This search asks which of 13 crystals of 5 elements reaches a Debye temperature of 171.05 K, within 20.00 K. The Debye temperature is computed for a single candidate at each step, with PET-OMat-S in UPET 0.3.1.

We already have the mean atomic mass for all candidates, as listed below.

| candidate | mean atomic mass (u) |
|---|---|
| Cr2PbAs2H2O10 (C2/m) | 37 |
| SrCaTaAlO6 (F-43m) | 43 |
| AlGa4InAs3P3 (P1) | 62 |
| NaGaHg2Se3S (Cm) | 95 |
| Co3W3Si2GeSn (Pm) | 98 |
| Ru2PbAs2H2O10 (C2/m) | 42 |
| MnCuAgSnSe4 (I-4) | 83 |
| Mg2Hg2GePb3As8 (C2) | 109 |
| Zr2TaNbC2N2 (Pm) | 64 |
| Mg3ZnGe2Sn2N8 (P1) | 40 |
| AlGaIn2Sb3As (Pmm2) | 96 |
| ZnBeCd3Te4Se (C222) | 100 |
| Mg2Hg2Ge3PbAs8 (C2) | 92 |

Earlier results give us a hint for crystals of 5 elements. Those whose mean atomic mass is higher mostly have a Debye temperature that is lower, so we pick candidates with that in mind.

For Mg2Hg2Ge3PbAs8, the first candidate, we obtain 218.78 K.

That is too high, so the next candidate should have a higher mean atomic mass: ZnBeCd3Te4Se, with 100 u. It gives 197.97 K.

Too high. We move to Mg2Hg2GePb3As8, whose mean atomic mass is higher at 109 u, and get 184.96 K.

That lies close enough to 171.05 K, so this is the crystal the search was meant to find.